## Screening crystals of space group Cmc2_1 for a target net spin moment per atom

Using VASP 6.6.1 with PBE, we calculate the net spin moment per atom of 13 crystals of space group Cmc2_1, one at a time, until one reaches 1.34 μB within 0.05 μB.

Earlier calculations provide the following mean nearest-neighbour distances for the candidates.

| candidate | mean nearest-neighbour distance (Å) |
|---|---|
| MgCu2O3 | 1.968 |
| Co3Ir | 2.524 |
| CaFeSO | 2.080 |
| Co3Ru | 2.491 |
| BaMnF4 | 2.197 |
| NiO | 1.919 |
| MnS | 2.368 |
| TaVO4 | 1.938 |
| BaNiF4 | 2.115 |
| CoO | 1.935 |
| BaCuF4 | 2.123 |
| Co3Rh | 2.515 |
| TiTaO4 | 1.939 |

Among crystals of space group Cmc2_1, a larger mean nearest-neighbour distance has mostly gone with a larger net spin moment per atom in earlier results. We use this to pick candidates.

Starting with BaNiF4, we obtain a net spin moment per atom of 0.33 μB. The result is below the target. Next is Co3Ir, with a larger mean nearest-neighbour distance of 2.524 Å, giving 1.32 μB. This is the crystal we were after, which completes the search.